**Matching a prescribed formation energy within crystals of space group I-42d**

Which of 10 crystals of space group I-42d has a formation energy of -0.7165 eV/atom, to within 0.0300 eV/atom? The formation energy is obtained candidate by candidate from PBE+D3(BJ) calculations in VASP. Earlier calculations give the volume per atom of each candidate, as listed in the following table.

| candidate | volume per atom (Å³) |
|---|---|
| SnS2 | 26.5 |
| AlCuSe2 | 21.4 |
| SiSe2 | 24.9 |
| NaS2 | 21.4 |
| CdSnSb2 | 34.6 |
| AlCuS2 | 18.1 |
| GeS2 | 22.9 |
| AlCuO2 | 11.0 |
| SiS2 | 21.2 |
| AlCuTe2 | 26.9 |

The choice of candidates rests on a trend seen in earlier results for crystals of space group I-42d, where a larger volume per atom mostly comes with a higher formation energy.

The search begins with SiSe2, whose formation energy comes out as -0.3970 eV/atom. A result above the target calls for a crystal with a smaller volume per atom. The next candidate, SiS2 (21.2 Å³), gives -0.7424 eV/atom. With its result inside the tolerance, this crystal is the one sought, and no further candidates are examined.